Screening crystals that contain carbon by band gap

This search goes through 12 crystals that contain carbon looking for a band gap of 2.27 eV within 0.10 eV. The band gap of each candidate comes from a separate HSE06 calculation in VASP. The structures used here were relaxed beforehand with LDA. The table below lists the mean atomic mass of each candidate, which is already known.

| candidate | structure | mean atomic mass (u) |
|---|---|---|
| SiC | zinc blende | 20 |
| Si4SnC5 | R3m | 29 |
| In2CO | P-6m2 | 64 |
| Al2CO | P-6m2 | 20 |
| Si2Ge2SnC | P3m1 | 55 |
| Rb2PdC2 | P-3m1 | 60 |
| In2CS | P3m1 | 68 |
| Ga2CS | P3m1 | 46 |
| Na2PdC2 | P-3m1 | 35 |
| SnC | wurtzite | 65 |
| K2PdC2 | P-3m1 | 42 |
| HfC | P6_3mc | 95 |

Among crystals that contain carbon, a higher mean atomic mass has mostly gone with a smaller band gap in earlier results, and the search uses this to choose candidates. The first candidate is Si2Ge2SnC, and its band gap comes out at 0.16 eV. We need to go up, so we try SiC, whose mean atomic mass of 20 u is lower. The calculation gives 2.24 eV. That matches 2.27 eV within the tolerance, so this crystal is the one, found after two runs.